The question for TaNbPtRu5 (Pmm2) is at which biaxial strain in the (001) plane its volume per atom reaches 14.193 Å³, within 0.020 Å³. We answer it with PBEsol calculations in SIESTA. For this study, runs are limited to -3, -2, -1 and 0 %, with nothing in between.

Starting point: 0 %, which gives 14.468 Å³. So far the result is too high. We know that stretching a crystal usually gives it more volume, so that points to −2 % as the next setting. It gives 14.197 Å³. Close enough to the target of 14.193 Å³, so we are done after two runs.